This search targets a lattice parameter c of 6.78 Å, within 0.03 Å, for MgTe (wurtzite). The variable is the share of Te replaced by Se, and PET-OMAD-S calculations in UPET supply each value. Runs are available at 0, 25, 50, 75 and 100 % and at no other settings.

At 75 %, the first calculation yields 6.94 Å.

We need a second point to find the direction, as the result is too high. At 50 %, the calculation yields 7.09 Å.

The step takes us away from the target, so the next run goes the opposite way, to 100 %, and yields 6.78 Å.

This meets the target of 6.78 Å within the tolerance, so no further runs are needed.

For reference, the table below gives the full sequence of runs described so far.

```
share replaced (%)  c (Å)
75                   6.94
50                   7.09
100                  6.78
```